A search of crystals that contain bromine for a given elastic constant C11

Which of the 10 crystals that contain bromine has an elastic constant C11 of 43.3 GPa? A result within 2.0 GPa is accepted, and the elastic constant C11 is obtained for each candidate separately from PBEsol calculations in VASP.

The table below lists the mean nearest-neighbour distance of the candidates, taken from earlier calculations.

```
candidate,mean nearest-neighbour distance (Å)
RbAg3IBrCl2 (P4/mmm),2.886
RbAu3IBrCl2 (P4/mmm),2.802
Cs2SnBr4Cl2 (I4/mmm),2.822
Ag3IBr2 (I4/mmm),2.811
Ba2CuBrO2 (R-3m),2.324
SrCaPBr (P4/mmm),2.927
InBr (CsCl type),3.357
Cs2NaBr3 (P-3m1),3.331
Rb3BrO (Pm-3m),2.952
Cu3AgBr4 (P-43m),2.457
```

Earlier results for crystals that contain bromine show that those with a larger mean nearest-neighbour distance mostly have a lower elastic constant C11. This is used to guide the choice of the next candidate.

1. For InBr, taken first, the elastic constant C11 comes out as 38.8 GPa.
2. Since the result falls short of the target, the next candidate should have a smaller mean nearest-neighbour distance. Cs2NaBr3 is chosen (3.331 Å), and 18.8 GPa is obtained.
3. For Cs2NaBr3, the value departs from the target instead of approaching it, which shows that the mean nearest-neighbour distance is not the only factor. The search goes on. As the result is too low, SrCaPBr is taken next, its mean nearest-neighbour distance of 2.927 Å being smaller. The calculation gives 68.0 GPa.
4. Since the result exceeds the target, the next candidate should have a larger mean nearest-neighbour distance. Rb3BrO is chosen (2.952 Å), and 42.4 GPa is obtained.

This result is within the tolerance of the target, so the search among the crystals is complete.